**The pressure needed for a set mean nearest-neighbour distance of Cr2HF (P-4m2)**

Runs with PBE in GPAW are to find the pressure at which the mean nearest-neighbour distance of Cr2HF (P-4m2) is 1.785 Å, within 0.003 Å. Only 0, 1.5, 3 and 6 GPa are available as settings.

Start at 0 GPa, giving 1.841 Å. Because pressure usually brings the atoms closer together and the current value is too high, 3 GPa is tried next. It gives 1.796 Å.

Right direction, not far enough. Next 6 GPa: 1.784 Å. This lies within tolerance. No further runs are needed. An interpolation between runs puts exactly 1.785 Å at about 5.75 GPa.